## Screening crystals of space group R-3m by elastic constant C44

We searched 8 crystals of space group R-3m for one with an elastic constant C44 of 56 GPa, within 7 GPa, computing the elastic constant C44 of each candidate in turn with PET-MAD-S 1.6 in UPET. Earlier calculations provide the volume per atom for the candidates, as summarised in the table.

| candidate | volume per atom (Å³) |
|---|---|
| Ti2Ta3V2C7 | 10.2 |
| HgGeTe2 | 27.6 |
| Sc4Zn2CuIr | 17.5 |
| HfTaV4 | 15.6 |
| MgSn2Sb2 | 28.5 |
| Sc3GaN4 | 10.8 |
| AlRuN2 | 9.0 |
| LiSn2As2 | 23.5 |

In earlier results for crystals of space group R-3m, the elastic constant C44 was mostly lower where the volume per atom was larger. The search uses this as a guide.

1. We started with AlRuN2, which gives 181 GPa.
2. Too high, so a larger volume per atom was needed next. LiSn2As2, with a volume per atom of 23.5 Å³, yields 11 GPa.
3. A linear estimate from the last two results points to a volume per atom of about 19.7 Å³. Among those left, Sc4Zn2CuIr (17.5 Å³) is closest, with a result of 41 GPa.
4. The last two results, taken on a straight line, call for a volume per atom near 14.5 Å³, and the best match remaining, HfTaV4 with 15.6 Å³, gives 55 GPa.

With this the target of 56 GPa is met within the tolerance, and this crystal is the answer.